The minimum direct gap of AlB3PN3 (Imm2) depends on the pressure. Which pressure gives 2.13 eV, within 0.01 eV? rev-vdW-DF2 calculations in VASP 6.6.1 are used to find out. Runs are available only at 0, 1.5, 3, 4.5 and 6 GPa.

The search starts at 0 GPa. The result is 2.17 eV. The first run sat at an extreme setting and came out too high. That leaves settings on one side only. 1.5 GPa is next. It gives 2.10 eV. The search ends without a match. 0 GPa and 1.5 GPa are neighbours, and 2.13 eV falls between their results. Neither is close enough. Closest: 1.5 GPa at 2.10 eV. Linear interpolation puts the target near 0.9 GPa.